# Search over biaxial strain in the (0001) plane for a specified band gap of BN (P6_3/mmc)

The aim is to find the biaxial strain in the (0001) plane that brings the band gap of BN (P6_3/mmc) to 3.269 eV, within a tolerance of 0.010 eV. The calculations are carried out with LDA in Elk 10.4.9. The crystal structures were relaxed beforehand with rVV10. Calculations could be carried out only at the following settings: 0, +1.2, +2.4 and +3.6 %.

The first run, at 0 %, gave 3.448 eV.

Because the first run was made at the extreme setting and its result was too high, the search can proceed in one direction only. The run at +1.2 % followed and gave 3.357 eV.

A linear estimate from the last two results places the target near +2.4 %. The run at +2.4 %, the closest setting available, gave 3.265 eV.

The result agrees with the target of 3.269 eV within the tolerance, so no further runs are needed. The search took three runs.

For reference, all runs are collected in the following table in chronological order.

```
strain (%)  band gap (eV)
0                   3.448
1.2                 3.357
2.4                 3.265
```